This section searches for the strain along [100] under uniaxial stress at which HfWO4 (P2_1) has a volume per atom of 10.99 Å³, within 0.01 Å³. The runs use r2SCAN in VASP 6.6.1. At present, the runs are limited to 0, +1.2, +2.4 and +3.6 %.

First, at +1.2 %: 10.93 Å³. It is known that stretching a crystal usually gives it more volume. With the current value too low, the next setting is +2.4 %, and it gives 10.99 Å³. This is within the tolerance, so the search ends here.